Search among crystals that contain zinc for a set formation energy

Which of 13 crystals that contain zinc has a formation energy of -0.386 eV/atom, within 0.050 eV/atom? We calculate the formation energy one candidate at a time with LDA in CP2K.

Below is the volume per atom of each candidate, as obtained in earlier calculations.

| candidate | volume per atom (Å³) |
|---|---|
| MgZnCu2O4 (Pmmm) | 9.1 |
| Ca2ZnN2 (I4/mmm) | 15.2 |
| ZnSnSe2 (R3m) | 25.6 |
| ZnPbSe2 (R-3m) | 22.2 |
| ZnIn2GeO6 (P-6m2) | 11.7 |
| ZnS (zinc blende) | 18.7 |
| Zn3Se2S (Imm2) | 20.7 |
| Zn4Te2SeS (P-42m) | 23.6 |
| ZnPbTe2 (P6_3mc) | 32.7 |
| Mg3ZnO4 (Pmmm) | 9.3 |
| ZnCd2S3 (Imm2) | 22.3 |
| ZnCuO2 (P-4m2) | 11.2 |
| Zn4TeSe2S (I-42m) | 22.2 |

Earlier results for crystals that contain zinc show that those with a larger volume per atom mostly have a higher formation energy. This guides the choice of candidates. The calculation for ZnIn2GeO6, the first candidate, yields a formation energy of -1.678 eV/atom. Too low. The next choice is ZnSnSe2, whose volume per atom of 25.6 Å³ is larger, and its result is -0.378 eV/atom. This is within the tolerance, so this crystal is the one sought.